**A screen of crystals of space group P4mm for a chosen mean nearest-neighbour distance**

Calculations with PET-MAD-S 1.6 in UPET 0.3.1, performed for one candidate at a time, were used to find which of 10 crystals of space group P4mm has a mean nearest-neighbour distance of 2.98 Å, within 0.02 Å.

The table below lists the known mean atomic mass of each candidate.

| candidate | mean atomic mass (u) |
|---|---|
| WMoSi2Ge2 | 80.20 |
| Ca4SnBi | 81.33 |
| In5Cu2Sn | 102.49 |
| Ti3Al11W2 | 50.51 |
| In5CuAgSn | 108.03 |
| YTaCu2Si4 | 63.66 |
| YNbCu2Si4 | 52.66 |
| Mo2Si3Ge | 58.13 |
| Ti2CuAg | 66.79 |
| YVCu2Si4 | 47.41 |

Among crystals of space group P4mm, a higher mean atomic mass has mostly gone with a larger mean nearest-neighbour distance in earlier results. The search was guided by this relation.

We began with YNbCu2Si4, whose mean nearest-neighbour distance comes out as 2.52 Å. Being too low, the value calls for a higher mean atomic mass. For In5Cu2Sn, with 102.49 u, the result is 2.90 Å. The result falls short of the target. Moving to a higher mean atomic mass, we calculated In5CuAgSn (108.03 u) and obtained 2.98 Å. The search among crystals stopped here, with the sought crystal identified after three runs.